The share of Ta replaced by Hf is to be found at which Ta3Si2Ge4 (C222) has a volume per atom of 15.85 Å³, within 0.08 Å³. Calculations are done with PET-OMat-S in UPET 0.3.1. The available settings are limited to 0, 33.3, 66.7 and 100 %.

The first run is made at 33.3 %. Result: 16.31 Å³.

The value is too high, and the direction to go is not yet clear. A second run at 66.7 % gives 16.81 Å³.

A linear estimate from the last two runs puts the target near 3 %. The closest setting available is 0 %, which gives 15.87 Å³.

The target is reached within the tolerance, and the search is stopped.